## Search for a chosen band gap among crystals of space group Imm2 that contain oxygen

The search looks among 9 crystals of space group Imm2 that contain oxygen for one with a band gap of 4.638 eV, within 0.100 eV. Each candidate is calculated in turn with revTPSS in VASP. The geometries come from an earlier relaxation with r2SCAN. The mean atomic mass of each candidate is already known. It is listed below.

<table>
<tr><th>candidate</th><th>mean atomic mass (u)</th></tr>
<tr><td>Al4AgAu3O8</td><td>58</td></tr>
<tr><td>Cd2SiH2O5</td><td>33</td></tr>
<tr><td>Hg2SiH2O5</td><td>51</td></tr>
<tr><td>NaLaZr2O6</td><td>44</td></tr>
<tr><td>Zn2SiH2O5</td><td>24</td></tr>
<tr><td>Al4Ag3AuO8</td><td>47</td></tr>
<tr><td>Mg2SiH2O5</td><td>16</td></tr>
<tr><td>NaNO2</td><td>17</td></tr>
<tr><td>Mg2Zn3O5</td><td>32</td></tr>
</table>

The search was guided by earlier results for crystals of space group Imm2 that contain oxygen. In these, the band gap is mostly smaller where the mean atomic mass is higher.

Al4Ag3AuO8 is calculated first. Its band gap comes out as 0.857 eV. The value is too low. The search moves to a lower mean atomic mass. Mg2SiH2O5, with 16 u, gives 4.663 eV. This is the crystal that was looked for. No further crystals were checked.